### Biaxial strain in the (0001) plane as a control parameter for the volume per atom of IrRu (P-3m1)

It is to be determined at which biaxial strain in the (0001) plane the volume per atom of IrRu (P-3m1) reaches 14.50 Å³, within 0.03 Å³. This is answered by calculations with vdW-DF in SIESTA. Runs are possible at the following settings only: -3, -2, -1 and 0 %.

The search is started at −2 %, where 14.31 Å³ is found. Because stretching a crystal usually gives it more volume and the current value is too low, −1 % is chosen for the next run. It yields 14.50 Å³. This result is accepted as within the tolerance, and the search is concluded.